The question is which of 9 crystals that contain indium has a band gap of 0.71 eV, within 0.08 eV. The band gap is calculated with mTASK in VASP 6.6.1, one candidate at a time. The structures used here were relaxed beforehand with r2SCAN.

The mean atomic mass of each candidate is already known and is listed below.

```
candidate,structure,mean atomic mass (u)
YScIn2N4,Cm,52.44
In5Sb4As,R3m,113.61
InCuSe2,P-4m2,84.08
CuInS2,P-4m2,60.62
In3AsP2,I-4m2,80.22
Al3InAs4,P-43m,61.93
GaInCu2Se4,I-4,78.44
Al3InAs4,Pmm2,61.93
InP,zinc blende,72.90
```

For crystals that contain indium, earlier results show a smaller band gap mostly in those with a higher mean atomic mass. The search follows this. First candidate: InP, giving 1.83 eV. That is too high, so the next candidate has a higher mean atomic mass: InCuSe2, at 84.08 u. It gives 0.45 eV. The last two results give a linear estimate of about 81.97 u for the mean atomic mass. Among the remaining candidates, In3AsP2 is nearest at 80.22 u. It gives 1.39 eV. No crystal was found. Given the results so far and the rule that set the order of the search, the window for the mean atomic mass is 80.22 u to 84.08 u. None of the remaining candidates lies in that window. The closest result: InCuSe2, with 0.45 eV.